Which of 10 crystals that contain nickel has a Fermi velocity of 4.649 ×10⁵ m/s, to within 0.100 ×10⁵ m/s? To answer this, the Fermi velocity is calculated candidate by candidate with PBEsol, using VASP 6.6.1. For each candidate, the volume per atom is already known from previous calculations, as the table shows.

| candidate | structure | volume per atom (Å³) |
|---|---|---|
| In2Ni | CdI2 type | 18.866 |
| CoNiPtRu | P4mm | 12.280 |
| AlNiCuMo | Pmmm | 12.840 |
| NiIr | R-3m | 12.449 |
| FeCoNi2 | F-43m | 10.681 |
| NiIrSi | half-Heusler | 13.789 |
| TiFeNiPt | P4mm | 13.144 |
| AlNiRu2 | F-43m | 12.827 |
| AlCo2Ni | Pmmm | 10.968 |
| Ni3Au | Fm-3m | 12.137 |

The choice of candidate follows a trend seen in earlier results for crystals that contain nickel: where the volume per atom is larger, the Fermi velocity is mostly higher as well.

The first candidate is FeCoNi2, for which the Fermi velocity comes out as 2.242 ×10⁵ m/s.

Because the last result is too low, we move to NiIrSi, whose volume per atom of 13.789 Å³ is larger. The calculation yields 3.627 ×10⁵ m/s.

The result is below the target, so we continue with In2Ni, a candidate with a larger volume per atom (18.866 Å³), and obtain 6.046 ×10⁵ m/s.

With the target set at 4.649 ×10⁵ m/s, the computed values and the rule behind the search indicate that the crystal sought should have a volume per atom somewhere between 13.789 Å³ and 18.866 Å³. None of the untried candidates lies in that range, so the search ends after three runs. The result that came nearest was 3.627 ×10⁵ m/s, obtained for NiIrSi.